## The product of resistivity and mean free path across crystals that contain hafnium: finding a match

The task is to find, among 8 crystals that contain hafnium, a crystal whose product of resistivity and mean free path is 10.4 ×10⁻¹⁶ Ω m² to within 1.0 ×10⁻¹⁶ Ω m². Each candidate is calculated in turn with r2SCAN, using the unnamed code.

For every candidate the volume per atom is known from earlier calculations, and the table below summarises these values.

| candidate | volume per atom (Å³) |
|---|---|
| Zr2HfC3 (I4/mmm) | 12.88 |
| ZrHfAsC (P3m1) | 16.20 |
| HfTiSiGe (Cmm2) | 16.75 |
| ZrHfAl4 (F-43m) | 17.34 |
| HfB (Cmcm) | 12.91 |
| HfTi2CN2 (I4/mmm) | 10.56 |
| HfTaC2 (R-3m) | 11.72 |
| HfTaWC3 (Imm2) | 11.21 |

Among crystals that contain hafnium, earlier results show that the product of resistivity and mean free path is mostly larger when the volume per atom is larger, which gives us a sensible order in which to test the candidates.

We start with Zr2HfC3, whose product of resistivity and mean free path comes out as 34.0 ×10⁻¹⁶ Ω m².

The result lies above the target. Following the rule of thumb, we pick a crystal whose volume per atom is smaller, namely HfTi2CN2 (10.56 Å³), and obtain 8.5 ×10⁻¹⁶ Ω m².

From the last two results, a linear estimate gives a volume per atom of roughly 10.73 Å³. Among the candidates left, HfTaWC3 is nearest with 11.21 Å³. The result is 9.1 ×10⁻¹⁶ Ω m².

The result lies below the target. Following the rule of thumb, we pick a crystal whose volume per atom is larger, namely HfTaC2 (11.72 Å³), and obtain 10.2 ×10⁻¹⁶ Ω m².

With this result the search is over, because this crystal is the one being sought.